Among 10 crystals that contain aluminium, we seek one whose shear modulus is 34.2 GPa, to within 0.6 GPa. Runs in CP2K 2026.2 with LDA give the shear modulus candidate by candidate.

Earlier calculations supply the formation energies listed here for all candidates.

```
candidate   structure  formation energy (eV/atom)
AlInP2          P-4m2                      -0.419
Al3GaSb4           Pm                      -0.174
Al2GaSbAs2       P3m1                      -0.306
AlGaIn2O6       P-6m2                      -2.271
Al4AsP3         Pm-3m                      -0.349
Al2GeSe         I-42d                      -0.366
Al3AsP2          P3m1                      -0.585
Al4Sb3As         P3m1                      -0.238
AlGa2SbP2        P3m1                      -0.320
Al2InSbAs2       Imm2                      -0.302
```

For crystals that contain aluminium, earlier results link a higher formation energy to a lower shear modulus in most cases. The search uses this to pick candidates.

The first candidate is AlGa2SbP2, with a shear modulus of 41.7 GPa.

That is too high, so the next candidate has a higher formation energy: Al4Sb3As, at -0.238 eV/atom. It gives 33.0 GPa.

The value is too low. Next comes Al2InSbAs2, with a lower formation energy of -0.302 eV/atom, and it gives 33.8 GPa.

That is within the tolerance, so this crystal is the one sought. The search stops here.